**Finding the pressure that gives ZrPtS4 (P2/c) a chosen density**

Suppose we need the density of ZrPtS4 (P2/c) to be 5.873 g/cm³, within 0.030 g/cm³. We find the pressure that achieves this by calculating with PBE+D3(BJ) in the unnamed code at one setting after another. The calculations can only be run at the following settings: 0, 1, 2 and 4 GPa.

At 0 GPa, the starting point, the calculation yields 5.716 g/cm³. The result so far is too low. Since pressure raises the density, the next setting should lie on the side that corrects this, so we ran 1 GPa, which gave 5.872 g/cm³. That is close enough to the target of 5.873 g/cm³, and no further runs were needed. In total the search took two runs.